For LiGaO2 (P4/mmm), the band gap should be 1.55 eV, within 0.20 eV. Which share of Ga replaced by Al gives this? PBE+D3 calculations in GPAW 26.7.0 are used to find out. Runs are possible only at 0, 33.3, 66.7 and 100 %.

At 66.7 %, the first run gives 2.40 eV. This is above the target. With only one run, the direction is unclear. So we also run at 33.3 %. The result is 1.44 eV. The value lies within the tolerance, so we stop.